The goal is a crystal with a band gap of 3.45 eV. A deviation of up to 0.10 eV is accepted. There are 11 crystals that contain strontium to choose from. We calculate them one by one with RPBE in SIESTA 5.4.2. The formation energy of each candidate is known from earlier calculations. The values are listed below.

```
candidate           formation energy (eV/atom)
Sr2LaIn (Heusler)                       -0.047
SrTi2PbO6 (P4/mmm)                      -2.670
Sr3ZrHf2O9 (Cmmm)                       -3.275
Sr2ZrTiO6 (P4/mmm)                      -3.222
Sr3ZrTi2O9 (Cmmm)                       -3.143
Sr2TiSnO6 (P4/mmm)                      -2.623
BaSrGa8 (C2/m)                          -0.457
Sr3In (Fm-3m)                           -0.247
Sr2TiNbO6 (P4/mmm)                      -3.045
Sr2ZrTiO6 (Pmm2)                        -3.123
SrN2 (I4/mmm)                           -0.562
```

For crystals that contain strontium, a higher formation energy mostly goes with a smaller band gap. The search uses this trend to pick candidates.

1. First comes Sr3ZrTi2O9. Its result is 2.05 eV.
2. The result is too low. We turn to a lower formation energy and choose Sr3ZrHf2O9 (-3.275 eV/atom). It yields 3.50 eV.

This crystal meets the target of 3.45 eV. No more candidates need testing.